We search 10 crystals of space group F-43m for a density of 5.976 g/cm³, within 0.200 g/cm³. Each candidate is calculated in turn with PBE in VASP 6.6.1. The table below gives the known mean atomic mass for each candidate.

| candidate | mean atomic mass (u) |
|---|---|
| WCl5 | 60.18 |
| YGeF5 | 36.65 |
| ZnS7 | 36.23 |
| ScAl4N | 27.82 |
| As5S | 67.78 |
| Li4TmGe | 44.89 |
| TlSnH3 | 65.22 |
| RhH6 | 15.57 |
| BaErO4 | 61.43 |
| BiSb4O | 118.67 |

For crystals of space group F-43m, a higher mean atomic mass mostly goes with a higher density. The choice of candidate follows this.

The search begins with Li4TmGe. The calculated density is 4.125 g/cm³.

To bring the value up, a crystal with a higher mean atomic mass is chosen. This is As5S (67.78 u), which gives 5.591 g/cm³.

The result falls short of the target. We move to BiSb4O, with a higher mean atomic mass of 118.67 u, and get 7.171 g/cm³.

The search stopped after three runs. According to the results and the search rule, the wanted mean atomic mass lies between 67.78 u and 118.67 u. No untried candidate has a mean atomic mass in this range. The closest result was 5.591 g/cm³, for As5S.